At what biaxial strain in its plane does GeBi2Te4 (single layer) reach an ionisation energy of 5.222 eV, within 0.010 eV? I worked it out with PBE calculations in Quantum ESPRESSO. The structures were relaxed beforehand with PBEsol, not with the method used for these values. The only settings I can do runs at are 0, +1, +2 and +3 %.

At +3 % the first calculation gives 5.308 eV. With the first run placed at one end of the range of settings and its result too high, all remaining candidates lie on a single side. Among them, +2 % comes next, and it gives 5.253 eV.

The straight line through the last two results hits the target around +1.4 %. The closest setting is +1 %, and that gives 5.196 eV. Between the neighbouring settings +1 % and +2 %, the result crosses 5.222 eV, yet both miss the tolerance. The best I have is +1 %, at 5.196 eV. If you draw a straight line between the two, it reaches 5.222 eV at about +1.5 %.

I've put every run from above into the table below, in chronological order.

```
strain (%)  ionisation energy (eV)
3                            5.308
2                            5.253
1                            5.196
```